This search looks for the pressure that gives MgIn2GeO6 (P-6m2) a lattice parameter c of 11.3427 Å, within 0.0100 Å. All runs use LDA in VASP 6.6.1. The available settings are 0, 2, 4, 6 and 8 GPa. No others can be run.

The first run is at 0 GPa. It gives 11.4623 Å. The value so far is too high. It is known that pressure usually shortens the lattice parameters. So the next setting is 4 GPa. It gives 11.3476 Å. This is close enough. The search is complete after two runs.